In this example, runs with PBEsol in VASP 6.6.1 are made at different settings of strain along [001] under uniaxial stress until the volume per atom of AlP (zinc blende) lies within 0.008 Å³ of 20.627 Å³. Only the settings 0, +0.8, +1.6 and +2.4 % can be computed.

We begin at 0 %, which yields 20.470 Å³. So far the value is too low. It is known that stretching a crystal usually gives it more volume. The search therefore moves to +0.8 %, with the result 20.522 Å³. The last two results, joined by a straight line, meet the target at about +2.42 %. At +2.4 %, the available setting closest to this, the result is 20.630 Å³. This meets the target of 20.627 Å³ within the tolerance. The search is complete.